The task is to find the strain along [110] under uniaxial stress at which the uniaxial stress of CsSnBr3 (cubic perovskite) reaches -0.15 GPa, within 0.03 GPa. PBE calculations in the unnamed code provide the answer. The available runs cover -2, -1, +1 and +2 % and no settings in between.

A first calculation at -2 % returns -0.33 GPa. The current result is too low, and more stretching needs more tensile stress. The search therefore tries +1 % next and obtains 0.16 GPa. The straight line through the two latest runs hits the target at about -0.9 %. We take -1 %, the nearest setting, and obtain -0.16 GPa. This lies within the tolerance around the target of -0.15 GPa, so the search stops after three runs.